The question is which biaxial strain in the (001) plane brings the density of TlCuTe2 (I-42d) to 7.120 g/cm³, within 0.004 g/cm³. Calculations with PBEsol in the unnamed plane-wave code answer it. The available settings are -1.5, -1, -0.5 and 0 %. No others can be run.

Starting at 0 % yields 7.095 g/cm³. The value so far is too low. It is known that stretching a crystal usually lowers its density. This points to −1 %. The run there gave 7.148 g/cm³. A straight line through the last two runs reaches the target near −0.47 %. The nearest available setting is −0.5 %. It gives 7.121 g/cm³. This is close enough to 7.120 g/cm³. The search is complete.

Below is the full list of runs, from first to last.

| strain (%) | density (g/cm³) |
|---|---|
| 0 | 7.095 |
| −1 | 7.148 |
| −0.5 | 7.121 |